I ran r2SCAN in VASP to find the strain along [100] under uniaxial stress at which Pt2Ir2Si3Ge (Pm) reaches a density of 12.83 g/cm³. The tolerance was 0.01 g/cm³. At the moment the only settings I can compute are 0, +1, +2 and +3 %.

Starting at 0 %, I got 12.89 g/cm³. Right now the value is too high. Since stretching a crystal usually lowers its density, I moved to +2 %. The value there is 12.77 g/cm³. Drawing a straight line through the last two points puts the target near +1.0 %. The nearest setting I can use is +1 %. It gives 12.83 g/cm³. This one is within the tolerance. The search is finished.